## TaVC2 (P-6) and share of V replaced by W: a step-by-step search for a wanted volume per atom

The task is to find the share of V replaced by W at which TaVC2 (P-6) has a volume per atom of 10.56 Å³, give or take 0.04 Å³. We use PET-OMAD-S in UPET 0.3.1 and try one setting after another. Only 0, 33.3, 66.7 and 100 % are available as settings for the runs, and any answer must be chosen from among them.

Our first calculation, at 66.7 %, yields 11.17 Å³.

So far the result is too high. With only one point we do not know which way the setting should move, so a second run at 0 % follows, giving 10.59 Å³. That result is close enough to the target, 10.56 Å³, and the search ends after two runs.